The hunt for a set formation energy among crystals that contain germanium

There are 13 crystals that contain germanium to choose from, and the target is a formation energy of -0.595 eV/atom, within 0.040 eV/atom. Each candidate gets its own r2SCAN+rVV10 calculation in the unnamed code.

Earlier calculations already give the volume per atom of each candidate, as the table shows.

| candidate | structure | volume per atom (Å³) |
|---|---|---|
| Sc2Ge2Se5 | P-3m1 | 23.3 |
| GeBi3SbTe7 | P3m1 | 33.0 |
| NiPtSiGe | P2_1/m | 14.1 |
| CuGeAsTe | R3m | 24.2 |
| InGe2BiS5 | P3m1 | 22.6 |
| PtIr3Si3Ge | Pm | 14.6 |
| GeSb2Te4 | I-4m2 | 31.2 |
| Ge2Bi2Te5 | P-3m1 | 31.3 |
| NiPdSiGe | Pm | 13.9 |
| GeSnSe2 | P4mm | 26.0 |
| SrIrGe3 | I4mm | 20.0 |
| Zr2TiGeO8 | I-4 | 10.5 |
| PtGe | zinc blende | 21.3 |

Previous results offer a hint for crystals that contain germanium: where the volume per atom is larger, the formation energy is mostly higher too. The search starts with Ge2Bi2Te5, which gives -0.134 eV/atom. Above the target, then. Next in line is CuGeAsTe, chosen for its smaller volume per atom of 24.2 Å³, and it gives -0.037 eV/atom. That result for CuGeAsTe does not fit the rule of thumb, showing that more than volume per atom is at play. More candidates remain to be tried. Since the value is above the target, SrIrGe3 follows, its volume per atom of 20.0 Å³ being smaller. It returns -0.587 eV/atom. This crystal fits, and the search ends here.